### Solution sheet: electron affinity of sheets that contain selenium

The candidates are 10 sheets that contain selenium. The goal is an electron affinity of 4.78 eV, within 0.05 eV. We calculate the electron affinity of one candidate after another, with revPBE in GPAW 26.7.0. Each candidate has a known band gap from earlier calculations. See the table.

| candidate | band gap (eV) |
|---|---|
| Bi2Te2Se | 0.89 |
| ZrSe2 | 0.58 |
| ZnAl2Se4 | 1.06 |
| WMoSe4 | 1.41 |
| SnSe | 1.12 |
| Sc2Te2Se | 0.52 |
| WSe2 | 1.50 |
| PtSe2 | 1.36 |
| MoSe2 | 1.39 |
| HfSe2 | 0.74 |

We choose by band gap. For sheets that contain selenium, a larger band gap has mostly gone with a smaller electron affinity.

The first candidate is MoSe2. Its electron affinity comes out as 3.86 eV.

The result is below the target. We pick a crystal with a smaller band gap. This is Bi2Te2Se, at 0.89 eV. It gives 4.55 eV.

Linear estimate for the band gap: about 0.72 eV. Nearest remaining candidate: HfSe2, with 0.74 eV. Result: 4.83 eV.

This is the crystal we were looking for.